The target is a volume per atom of 15.01 Å³ ± 0.02 Å³ for TaNbRu6 (P4/mmm). The required biaxial strain in the (100) plane is found from PET-OMat-S runs in UPET 0.3.1. Calculations are available only at -1.5, -0.75, 0, +0.75 and +1.5 %.

We begin at 0 % and obtain 14.81 Å³. With the value too low, the next step follows from physics: stretching a crystal usually gives it more volume. Hence +0.75 %, giving 14.91 Å³. From a straight line through the last two points, the target lies near +1.50 %. The run at +1.5 %, closest to it, yields 15.00 Å³. The result lies within tolerance, so the search stops after three runs.

The complete sequence of runs is given in the following table.

\begin{tabular}{lr}
\hline
strain (\%) & volume per atom (Å³) \\
\hline
0 & 14.81 \\
0.75 & 14.91 \\
1.5 & 15.00 \\
\hline
\end{tabular}